### Candidate search for a specified formation energy among crystals that contain gold

Among 16 crystals that contain gold, a crystal with a formation energy of −0.521 eV/atom, within 0.040 eV/atom, was sought. Candidates were calculated one after another using PBEsol in VASP 6.6.1.

The table below gives the known mean atomic mass of each candidate.

| candidate | structure | mean atomic mass (u) |
|---|---|---|
| InAu2Pd3Sn2 | Pmm2 | 133.2 |
| Au2SiCO | Amm2 | 90.0 |
| AuPdSiSb | P3m1 | 113.3 |
| Mg2AgAu | P4/mmm | 88.4 |
| LiTlCuAu | F-43m | 118.0 |
| InAg9AuSn | Pm | 116.8 |
| AgAu2Sb | P-6m2 | 155.9 |
| InAu4Sn | C2 | 170.2 |
| Au4Pt | R-3m | 196.6 |
| RbLaAu4O8 | I-4 | 81.4 |
| Cs2Zr2Au2PN3 | Fmm2 | 91.5 |
| In3Ag2Au | Fmm2 | 126.2 |
| InCuAu2 | P4/mmm | 143.1 |
| GaAu6Si2 | P-62m | 145.3 |
| Ca2AuP | Heusler | 77.0 |
| AuPd2Ge | Heusler | 120.6 |

Earlier results for crystals that contain gold showed that those with a higher mean atomic mass mostly had a higher formation energy. This guided the choice of candidates.

InCuAu2 was calculated first and gave −0.097 eV/atom. Being too high, the value called for a crystal with a lower mean atomic mass. AuPdSiSb, at 113.3 u, was chosen and gave −0.170 eV/atom. The value was too high. The search moved to a lower mean atomic mass with RbLaAu4O8 (81.4 u), which gave −1.078 eV/atom. The last two results, joined by a straight line, suggested a mean atomic mass of about 101.0 u. The next run was therefore for Cs2Zr2Au2PN3, at 91.5 u, and gave −0.549 eV/atom. With a result within the tolerance around the target of −0.521 eV/atom, this crystal was taken as the match after four runs.